The goal is the strain along [1-100] under uniaxial stress at which BaZrS2 (R-3m) has a Fermi velocity of 3.79 ×10⁵ m/s, to within 0.01 ×10⁵ m/s. Each run uses PBE in CP2K. The available settings are 0, +0.75, +1.5 and +2.25 %. No others can be computed.

Start at +2.25 %. This gives 3.73 ×10⁵ m/s. The result is too low, and the first run sat at the edge of the range. So only one direction is left. Running +1.5 % gives 3.79 ×10⁵ m/s. That is within the tolerance, so no further run is needed. Total: two runs.